### Searching among crystals that contain calcium for a particular band gap

Which of 11 crystals that contain calcium has a band gap of 5.8 eV, within 0.2 eV? I calculated the band gap with r2SCAN in the unnamed code, one candidate at a time.

I started from earlier calculations, which provide the formation energy of every candidate, as listed below.

| candidate | formation energy (eV/atom) |
|---|---|
| CaMgBiF (P4/nmm) | -1.93 |
| BaCaSn2O6 (I-42m) | -2.43 |
| Ba3Ca3AlBiO2 (P-4m2) | -1.49 |
| Sr2Ca2As2O (Imm2) | -1.88 |
| CaSbO3 (cubic perovskite) | -1.93 |
| CaMg2ZnCd2S6 (Cm) | -1.33 |
| Ca5MgSe6 (Cm) | -1.91 |
| Ca2Cl3F (Pmn2_1) | -3.05 |
| Ca6SnBiN2 (Fm-3m) | -1.08 |
| CaBe3O4 (I-42m) | -2.73 |
| CaLiBi (P4/nmm) | -0.94 |

In earlier results for crystals that contain calcium, a higher formation energy is mostly paired with a smaller band gap. I used that pattern to decide which candidate to try.

1. I started with Ca5MgSe6, which gives 3.5 eV.
2. Since the value is too low, I chose CaBe3O4, with a formation energy of -2.73 eV/atom, which is lower. The result is 5.7 eV.

That meets the target of 5.8 eV, so this crystal is the one.